This search looks for the share of Na replaced by Li that brings the lattice parameter a of Na2O (antifluorite) to 4.5258 Å within 0.0500 Å. All runs use LDA in Quantum ESPRESSO 7.5. The available settings were limited to 0, 25, 50, 87.5 and 100 %.

The first run, at 50 %, gives 5.0717 Å.

This is too high, and one run does not show which way to go, so a second run is made at 100 %. It gives 4.4994 Å. Here the target of 4.5258 Å is met within the tolerance, after two runs in total.